## Target bulk modulus within a group of crystals of space group Imma

Among 9 crystals of space group Imma, which one has a bulk modulus of 120 GPa, within 6 GPa? r2SCAN calculations in VASP are run for one candidate at a time. The mean nearest-neighbour distance of each candidate is known from earlier calculations. The table lists them.

```
candidate  mean nearest-neighbour distance (Å)
SrPbO3                                    2.24
VRu                                       2.54
SnSO                                      2.25
Ca3SiSe                                   2.85
MgAlGaO4                                  1.94
BaPbO3                                    2.28
Ca3SiS                                    2.78
Cd2SnO4                                   2.12
Sr3SiS                                    2.95
```

For crystals of space group Imma, earlier results indicate that the bulk modulus is mostly lower where the mean nearest-neighbour distance is larger. The search uses this to decide which candidate to try.

1. The first candidate is Cd2SnO4. Its bulk modulus is 137 GPa.
2. Too high. Next is a crystal with a larger mean nearest-neighbour distance, SrPbO3 at 2.24 Å. Result: 122 GPa.

That matches 120 GPa. Search done after two runs.